**The biaxial strain in the (001) plane at which Al3GaIn2N6 (Cm) reaches a given strain normal to the plane**

The question here is what biaxial strain in the (001) plane brings the strain normal to the plane of Al3GaIn2N6 (Cm) to 1.1 %, within 0.1 %. Runs with PET-OMat-S in UPET are used to find it. Within this data set, results can only be looked up at -1.5, -0.75, +0.75 and +1.5 %.

At +1.5 %, the first calculation gives -1.1 %. The value so far is too low. Since a crystal that is stretched in a plane usually gets thinner across it, the next run uses +0.75 %, which gives -0.5 %.

A linear estimate from the last two runs gives about -1.25 %. The next run is therefore at -1.5 %, the nearest available setting, and the result is 1.1 %. This meets the target of 1.1 % within the tolerance. The search took three runs in total.